The question now is at which biaxial strain in the (0001) plane the mean nearest-neighbour distance of Si3Ge3N8 (R3) reaches 1.7389 Å, to within 0.0020 Å. I answer it with MACE-MPA-0+D3(BJ) calculations in MACE. I can only run the calculation at -4.5, -3, -1.5 and 0 %, so I will restrict the search to these settings.

I begin at -3 %, which gives 1.7446 Å. The value so far is too high. Since stretching a crystal usually moves its atoms apart, I move to -4.5 %, which gives 1.7346 Å. No available setting works here. The target of 1.7389 Å falls between the results of the neighbours -4.5 % and -3 %, and neither is within the tolerance. The closest is -4.5 % at 1.7346 Å. Interpolating linearly, I would expect the target at roughly -3.9 %.